The task was to determine the biaxial strain in the (001) plane that brings the mean nearest-neighbour distance of Mo (bcc) to 2.719 Å within 0.002 Å. I used PET-OMat-S in UPET for this. Runs are possible only at the following settings: -1.6, -0.8, 0, +0.8 and +1.6 %.

The starting point was 0 %, where the result was 2.737 Å. With the result too high, I relied on the fact that stretching a crystal usually moves its atoms apart. That points towards −1.6 %, which gave 2.719 Å. With 2.719 Å at −1.6 %, the target of 2.719 Å is met, after two runs.